We seek, among 9 crystals that contain nickel, one whose density of states near the Fermi level is 0.59 states/eV per atom within 0.02 states/eV per atom, calculating the density of states near the Fermi level of one candidate at a time with vdW-DF2 in SIESTA. The geometries used here come from a relaxation with PBEsol. Already available for all candidates is the mean atomic mass:

```
candidate   structure  mean atomic mass (u)
NiSi             Pmmn                  43.4
Ni2B           I4/mcm                  42.7
Co3Ni2Ru         P3m1                  65.9
MnNi        CsCl type                  56.8
Co4Ni            C2/m                  58.9
MnFeNiPt         Pmmm                  91.1
FeCo2Ni4Ag       Pmm2                  64.5
NiPd             R-3m                  82.6
Fe3CoNiPt          Pm                  80.0
```

The choice is guided by earlier results for crystals that contain nickel, in which those with a higher mean atomic mass mostly also have a higher density of states near the Fermi level.

Starting with NiPd, the density of states near the Fermi level comes out as 1.48 states/eV per atom. The result exceeds the target. Next: Ni2B, whose mean atomic mass is lower (42.7 u). Result: 0.60 states/eV per atom. This crystal is the one sought, and the search ends.